### The pressure required for a prescribed change in volume per atom in LiHgB2C2 (P-3m1)

Using VASP at the PBE+D4 level, I search for the pressure that brings the change in volume per atom of LiHgB2C2 (P-3m1) to -7.777 %, with a tolerance of 0.300 %. For this question I was limited to 2, 4, 6 and 8 GPa.

I begin at 2 GPa, where I find -2.408 %.

I began at an extreme of the setting range and obtained a value above the target. That left settings on one side only, and I continued with 4 GPa, which yielded -4.446 %.

The last two runs, joined by a straight line, put the target at roughly 7.3 GPa. At 8 GPa, the nearest available setting, I find -7.947 %.

This is close enough to -7.777 % to meet the tolerance, and I stopped there.